Using VASP and rev-vdW-DF2, the minimum direct gap of 9 crystals of space group Pmn2_1 is calculated one candidate at a time until a value of 1.00 eV within 0.06 eV is found.

Listed below is the volume per atom of every candidate, as known from earlier calculations.

```
candidate,volume per atom (Å³)
PbO,19.076
GePbSeS,24.961
SnO,19.035
W2TeS3,20.091
GeO,16.052
PbSnS2,25.551
W2Se3S,19.993
SnPbTe2,33.569
ZrI2,31.787
```

Among crystals of space group Pmn2_1, a larger volume per atom has mostly gone with a smaller minimum direct gap in earlier results. The choice of candidate is guided by this.

The search starts with PbO, which gives 1.83 eV. With the result too high, PbSnS2 is calculated next, as its volume per atom of 25.551 Å³ is larger. The value obtained is 1.07 eV. A larger volume per atom is sought because the last value is too high. The candidate ZrI2 (31.787 Å³) is taken and gives 0.26 eV. No crystal was found. The volume per atom sought was narrowed to the range from 25.551 Å³ to 31.787 Å³ by the results and the guiding rule, and no untried candidate falls within it. The closest value, 1.07 eV, was recorded for PbSnS2.